At what strain along [010] under uniaxial stress would the transverse strain of AlGa2In2N5 (C222_1) reach −0.25 %, within 0.05 %? Calculations with CHGNet 0.3.0+D3(BJ) in the chgnet package were used to find out. Only a fixed set of settings was available for the simulations: -1, -0.5, +0.5 and +1 %.

At +1 %, the starting point, the result was −0.45 %. With the current value too low, the search drew on a basic fact: a crystal that is stretched in one direction usually shrinks across it. Following it, the next run was made at −0.5 % and gave 0.23 %. A straight line through the last two runs reached the target at about +0.56 %. The nearest available setting was +0.5 %, which gave −0.22 %. The value was within the tolerance of the target, which ended the search after three runs.